For Rb2Se (antifluorite), the task is to find the pressure at which the lattice parameter a comes to 7.5954 Å, give or take 0.0200 Å. The runs were done with r2SCAN in GPAW 26.7.0. One thing to be aware of is that the setting cannot be varied freely. Runs are possible at 0, 1, 2 and 4 GPa and at no other values.

Starting at 0 GPa, the value is 8.0332 Å. The current result is too high, and pressure usually shortens the lattice parameters. Putting those two together, the next setting to try was 2 GPa. It gave 7.7655 Å. A linear estimate from the last two runs suggests 3.3 GPa. I ran the nearest available setting, 4 GPa, and got 7.5823 Å. This is close enough to the target of 7.5954 Å, and the search ends after three runs.